The search covers 14 crystals that contain tantalum and stops at one whose net spin moment per atom is 0.55 μB, within 0.02 μB. Calculations use r2SCAN in VASP, one candidate per run. These calculations start from structures relaxed with another method, PBEsol. The table below collects the density of states near the Fermi level of all candidates, as obtained in earlier calculations.

```
candidate            DOS within 0.2 eV of the Fermi level (states/eV per atom)
TaCrN2 (R-3m)                                                             0.49
TaMnC2 (Amm2)                                                             0.64
Ba2TaFeO6 (P4/mmm)                                                        0.14
TaCo2 (cubic Laves)                                                       0.79
TaFePb2O6 (P4/mmm)                                                        0.10
Ta4Cr2N3 (C2/m)                                                           0.49
TaMn (Cmmm)                                                               0.94
Ti3Ta3C4 (P3m1)                                                           0.39
Ti3Ta2Co4Cu (P4mm)                                                        0.64
ErTaO4 (I-4m2)                                                            0.88
TaCo (WC type)                                                            0.92
SrCaTaRuO6 (F-43m)                                                        0.28
Ta2MnFe (P4/mmm)                                                          0.58
TaCoAgRu (Pmmm)                                                           0.35
```

Among crystals that contain tantalum, a higher density of states near the Fermi level mostly goes with a larger net spin moment per atom, according to earlier results. This guides the choice of candidates.

1. The search starts with Ba2TaFeO6, which gives 0.47 μB.
2. Since the value is below the target, a crystal with a higher density of states near the Fermi level is chosen next. This is SrCaTaRuO6, at 0.28 states/eV per atom, and it gives 0.10 μB.
3. Contrary to the rule of thumb, SrCaTaRuO6 lies further from the target, which shows that density of states near the Fermi level alone does not decide. The search goes on. With the value too low, TaCo2 follows, with a higher density of states near the Fermi level of 0.79 states/eV per atom. It yields 1.01 μB.
4. With the value too high, TaCoAgRu follows, with a lower density of states near the Fermi level of 0.35 states/eV per atom. It yields 0.23 μB.
5. The result is too low, so the next candidate has a higher density of states near the Fermi level: TaMnC2, with 0.64 states/eV per atom. It gives 0.54 μB.

This crystal meets the target of 0.55 μB, found after five runs.